The question here is which of 9 crystals of space group P4/mmm has a density of states near the Fermi level of 0.37 states/eV per atom, within 0.02 states/eV per atom. The density of states near the Fermi level is calculated with LDA+U in GPAW 26.7.0, for one candidate at a time. It should be said that the structures were not relaxed in these calculations but had been relaxed beforehand with PBEsol.

For guidance we have the mean atomic mass of each candidate, which is known in advance and given in the following table.

| candidate | mean atomic mass (u) |
|---|---|
| CoRuBi2O6 | 67.4 |
| VTeF2 | 54.1 |
| NbTeF2 | 64.6 |
| La2TiNiO6 | 48.0 |
| La2NiBiO6 | 64.1 |
| TaTeF2 | 86.6 |
| La2AlFeO6 | 45.7 |
| FeRuBi2O6 | 67.1 |
| Sr2MnFeO6 | 38.2 |

For crystals of space group P4/mmm, earlier results suggest a simple guide: a higher mean atomic mass usually comes with a higher density of states near the Fermi level. The choice of candidates follows this rule. The first candidate is CoRuBi2O6, whose density of states near the Fermi level comes out as 0.55 states/eV per atom. Since the result exceeds the target, we turn to a lower mean atomic mass and take La2TiNiO6, with 48.0 u, which gives 0.05 states/eV per atom. A straight line through the last two results puts the target at a mean atomic mass of about 60.4 u. Of the candidates left, La2NiBiO6 comes nearest, with 64.1 u, and it gives 0.10 states/eV per atom. The value is below the target, and the next candidate is therefore FeRuBi2O6, whose mean atomic mass of 67.1 u is higher. Its result is 0.38 states/eV per atom. The value lies within the tolerance, so this is the crystal the search was meant to find.